# HfTiGe2 (Cmmm): finding the strain along [010] under uniaxial stress for a given density

Problem: at which strain along [010] under uniaxial stress does the density of HfTiGe2 (Cmmm) reach 8.729 g/cm³, to within 0.010 g/cm³? This is answered by calculations with PBE in GPAW 26.7.0. We may carry out runs at -1.5, 0, +1.5 and +3 % and at no intermediate or additional settings.

A first calculation at +1.5 % yields 8.660 g/cm³. The value so far is too low. Since stretching a crystal usually lowers its density, the next setting to try is -1.5 %, which gives 8.807 g/cm³.

Linearly, the target would lie at about +0.1 %. The closest setting available is 0 %. It gives 8.734 g/cm³. That is close enough to the target, so we stop here.